### Effect of strain along [0001] under uniaxial stress on the density of GaAlAs2 (R3m), with a target value in view

Question: what strain along [0001] under uniaxial stress gives GaAlAs2 (R3m) a density of 4.42 g/cm³, within 0.01 g/cm³? The runs below use MACE-MPA-0 as implemented in MACE. Runs are available at -4.5, -3, -1.5 and 0 % and at no other settings.

At 0 %, the result is 4.35 g/cm³. Result so far: too low. It is known that stretching a crystal usually lowers its density, which points to -1.5 %. That run gives 4.39 g/cm³.

The linear estimate from the last two runs is about -2.6 %. I run the closest setting, -3 %, and get 4.42 g/cm³. That is within the tolerance, so the search ends here.